# Finding a target maximum gap near the Fermi level among nitrogen-doped crystals

Among 9 nitrogen-doped crystals, I searched for a maximum gap near the Fermi level of 0.431 eV within 0.040 eV, running PBE+D3(BJ) in VASP 6.6.1 for one candidate at a time. Known distances to the site's neighbours from earlier calculations, per candidate:

| candidate | crystal structure | defect | mean distance to neighbours (Å) |
|---|---|---|---|
| Sn2SeS3 | P3m1 | N-doped, cell of 24 atoms | 2.2256 |
| HfSe2 | CdI2 type | N-doped, cell of 27 atoms | 2.0407 |
| CrO3 | Ama2 | N-doped, cell of 32 atoms | 1.6176 |
| PtSn2S6 | P-3m1 | N-doped, cell of 36 atoms | 2.1382 |
| HfSnS4 | P-3m1 | N-doped, cell of 24 atoms | 2.0613 |
| HfSnO4 | P-3m1 | N-doped, cell of 24 atoms | 2.1301 |
| HgO | Pnma | N-doped, cell of 32 atoms | 2.0699 |
| BiSbTe2S | R3m | N-doped, cell of 35 atoms | 2.7771 |
| GeSiC2 | P-6m2 | N-doped, cell of 36 atoms | 1.8156 |

Previous results for nitrogen-doped crystals say that a larger distance to the site's neighbours mostly means a smaller maximum gap near the Fermi level, at least within this group. The search relies on that.

Starting with N-doped HfSnS4, the maximum gap near the Fermi level comes out as 0.935 eV.

Too high. Moving to a larger distance to the site's neighbours, I ran N-doped Sn2SeS3 (distance to the site's neighbours 2.2256 Å) and got 0.336 eV.

From a straight-line estimate the target should lie at a distance to the site's neighbours of about 2.1995 Å. Next is N-doped PtSn2S6 (2.1382 Å), giving 0.393 eV.

This crystal meets the target within the tolerance. Total: three runs.